The aim here is to find the pressure for which WSi2 (I4/mmm) has a volume per atom of 13.35 Å³, within 0.02 Å³, using CHGNet 0.3.0 calculations in the chgnet package. Runs are limited to 0, 1.5, 3, 4.5 and 6 GPa, and no intermediate settings are available.

A first calculation is made at 1.5 GPa and gives 13.51 Å³.

Physically, pressure lowers the volume per atom. As the value so far is too high, the next run was made with 4.5 GPa, which yields 13.35 Å³. This lies within the tolerance, and the search is complete after two runs in total.